### Screening crystals of space group R-3m for a specified maximum zone-centre phonon frequency without LO shift

Which of 12 crystals of space group R-3m has a maximum zone-centre phonon frequency without LO shift of 662.12 cm⁻¹, within 20.00 cm⁻¹? To find out, the maximum zone-centre phonon frequency without LO shift was calculated for one candidate after another with PBEsol in the unnamed code. For each of the candidates, the bulk modulus is known from previous calculations. These values are given below.

```
candidate    bulk modulus (GPa)
TaSiGe2                     115
Li5Zr2                       26
MgSn3C4N8                    71
Zr3Ge3N8                    206
Cs4GeSnCl12                  11
LaAgO2                      102
MgGeN2                      198
Cs4HfGeCl12                  11
Al2PN                       151
V2AlC                       175
VMoC2                       343
Mg2Ni3B                     153
```

Among crystals of space group R-3m, previous results show that the maximum zone-centre phonon frequency without LO shift is mostly higher where the bulk modulus is higher, so the choice was guided by the bulk modulus.

The search started with TaSiGe2, giving a maximum zone-centre phonon frequency without LO shift of 270.32 cm⁻¹. The result falls short of the target, so MgGeN2 was chosen for its higher bulk modulus (198 GPa). It gives 669.99 cm⁻¹. Since this is within the tolerance, the search ended here with the crystal that was being looked for, having needed two runs.